# The volume per atom of Si (R-3) as a function of strain along [0001] under uniaxial stress, with a search for a target value

The question is which strain along [0001] under uniaxial stress brings the volume per atom of Si (R-3) to 18.268 Å³ within 0.010 Å³. I calculate this with PBE in VASP. Runs were possible only at -1, -0.5, 0, +0.5 and +1 %, so the answer is limited to these settings.

I start at 0 %, which gives 18.207 Å³. The last result was too low. Since stretching a crystal usually gives it more volume, the target lies toward +1 %, and that run gave 18.325 Å³. A linear estimate from the last two runs puts the target near +0.52 %, so I run at +0.5 %, the closest available setting. It gives 18.266 Å³. It meets the target of 18.268 Å³ within the tolerance, so I made no further runs.